### Biaxial strain in the (0001) plane required for a given band gap in NiCl2 (R-3m)

The search determines the biaxial strain in the (0001) plane at which the band gap of NiCl2 (R-3m) reaches 0.963 eV to within 0.008 eV, using PBE+D3(BJ) calculations in VASP. The runs are restricted to -4.5, -3, -1.5 and 0 %.

Run one, at 0 %, gives 1.001 eV. Since the result at the extreme setting was already too high, the search continues on the one remaining side with −3 %, which gives 0.903 eV.

A linear estimate places the target at about −1.2 %. The run at the nearest setting, −1.5 %, yields 0.967 eV. As this lies within the tolerance, no further runs are needed. The search took three runs.

The table below gives every run in sequence.

```
strain (%)  band gap (eV)
0                   1.001
−3                  0.903
−1.5                0.967
```